This search looks for the biaxial strain in the (100) plane that gives NaLaTi2O6 (P4/mmm) a strain normal to the plane of 1.3 % ± 0.1 %. The runs are made with PBEsol in VASP. Results can be obtained at -2, -1, +1 and +2 % only.

At -1 %, the first calculation gives 0.6 %.

So far the value is too low. It is known that a crystal that is stretched in a plane usually gets thinner across it. This points to -2 % as the next setting. The result is 1.3 %. This meets the target of 1.3 %. The search took two runs.